Finding a crystal with a set minimum direct gap among crystals that contain cadmium

This search covers 9 crystals that contain cadmium. It looks for a minimum direct gap of 0.84 eV, within 0.09 eV. Each run is a PBEsol calculation in FLEUR for a single candidate. Before these calculations, all structures were relaxed with PBE. The table lists the known mean atomic mass of each candidate.

| candidate | structure | mean atomic mass (u) |
|---|---|---|
| ZnCdSe2 | P-4m2 | 83.93 |
| Mg2ZnCdO4 | P4mm | 36.30 |
| Mg4CdO5 | Immm | 28.96 |
| CdSiAs2 | I-42d | 72.58 |
| CdAl2O4 | spinel | 32.91 |
| ZnCdTeSe | Pmm2 | 96.09 |
| MgCd2Se2S | P-3m1 | 73.19 |
| Zn3CdTe4 | P3m1 | 102.37 |
| CdPbS2 | R3m | 95.93 |

Guide for the search: earlier results for crystals that contain cadmium. In these, the minimum direct gap is mostly smaller where the mean atomic mass is higher.

The first candidate is CdAl2O4. Its minimum direct gap comes out as 2.56 eV. The value lies above the target. So the next candidate should have a higher mean atomic mass. ZnCdSe2 is chosen, at 83.93 u. Its result is 0.59 eV. The last two results define a straight line. It reaches the target near a mean atomic mass of 77.46 u. MgCd2Se2S is the nearest candidate left, at 73.19 u. It gives 0.85 eV. This crystal matches the target of 0.84 eV. The search is complete after three runs.